# A search over the strain along [11-20] under uniaxial stress for a chosen volume per atom of Hf2Ti2VN5 (R-3m)

The question here is which strain along [11-20] under uniaxial stress brings the volume per atom of Hf2Ti2VN5 (R-3m) to 9.854 Å³ within 0.010 Å³, and we address it with PET-OMAD-S in UPET. Because the runs could be performed only at -4.5, -3, -1.5 and 0 %, the search for the wanted value is restricted to these settings.

Starting at −4.5 %, the calculation returns 9.765 Å³.
The value so far was too low. Because stretching a crystal usually gives it more volume, the next run used −3 %, which gave 9.831 Å³.
Continuing in the same direction, a run at 0 % gives 9.956 Å³, since the last step had not gone far enough.
Since the target falls between the values at −3 % and 0 %, we try −1.5 %, which lies in between, and obtain 9.893 Å³.
No setting reached the target. The neighbouring settings −3 % and −1.5 % bracket 9.854 Å³, but neither result falls within the tolerance. The closer of the two is −3 %, at 9.831 Å³, and a straight line between the two results reaches the target at about −2.4 %.